Which share of La replaced by Y gives LaAlO3 (cubic perovskite) the wanted volume per atom

Here I determine the share of La replaced by Y at which LaAlO3 (cubic perovskite) reaches a volume per atom of 10.04 Å³, within 0.04 Å³, by calculation with SevenNet-0+D3(BJ) in SevenNet. For the calculations, I am limited to 0, 25, 50, 75 and 100 %.

Starting at 75 %, I get 10.26 Å³.

Since the result is too high and a single run shows no direction, I add a run at 25 %. It yields 10.64 Å³.

Wrong direction. I switch to the other side, at 100 %, and find 10.06 Å³.

That is close enough to the target of 10.04 Å³, and I stop.